At what share of As replaced by Sb does AlBAsN (P-6m2) reach a lattice parameter a of 3.459 Å, to within 0.010 Å? I run PET-MAD-S 1.6+D3(BJ) calculations in UPET to answer that. Keep in mind that the setup allows 0, 25, 50, 75 and 100 % and nothing else.

Starting at 75 %, I get a value of 3.397 Å. Too low so far, and one point does not show which way to move. A second run at 25 % gives 3.288 Å. The last step goes the wrong way, so I try 100 %, on the other side. It gives 3.455 Å. This lies within the tolerance, so I stop the search.